### Locating a specified Young's modulus among crystals of three elements

This memo records a search among 14 crystals of three elements for a Young's modulus of 55.60 GPa within 2.00 GPa, calculating one candidate at a time with Stillinger-Weber in LAMMPS.

For each candidate, mean nearest-neighbour distance is already available from earlier calculations:

```
candidate  structure  mean nearest-neighbour distance (Å)
ZnCd2S3         P3m1                               2.4261
ZnCdSe2       Pmc2_1                               2.4986
Cd4TeS3         P3m1                               2.5537
Zn2CdS3        I-4m2                               2.3824
Zn3Te2S         C222                               2.4737
Cd4Te3Se        Amm2                               2.7156
Zn6Te5Se        P31m                               2.5659
Cd6SeS5         P31m                               2.5330
Cd4SeS3         P3m1                               2.5348
ZnCd3Te4       P-43m                               2.7201
Zn3HgS4         P3m1                               2.3571
Zn6Te5Se        P3m1                               2.5899
Cd7Se2S5         R3m                               2.5390
Zn4Te3Se         R3m                               2.5676
```

For crystals of three elements, earlier results show that those with a larger mean nearest-neighbour distance mostly have a lower Young's modulus. The next candidate is chosen on this basis.

Candidate 1: Zn6Te5Se (P3m1). Result: 61.88 GPa. Since the value exceeds the target, Cd4Te3Se is chosen next for its larger mean nearest-neighbour distance of 2.7156 Å. Result: 56.73 GPa. This is the crystal sought, and the search ends.